At which strain along [001] under uniaxial stress does ZrHf3O8 (P-42m) reach a density of 9.130 g/cm³, within 0.010 g/cm³? We determine this by PBE calculations with CP2K 2026.2. The runs can only be carried out at the following settings: -2, -1, 0, +1 and +2 %.

The starting point is 0 %, with a result of 9.271 g/cm³. Known from physics: stretching a crystal usually lowers its density. With the current value too high, the search moves to +1 % and obtains 9.199 g/cm³. A straight line through the two latest points gives about +2.0 %. We run the nearest available setting, +2 %, and get 9.126 g/cm³. That meets the target of 9.130 g/cm³: at +2 % the result is 9.126 g/cm³. The search took three runs.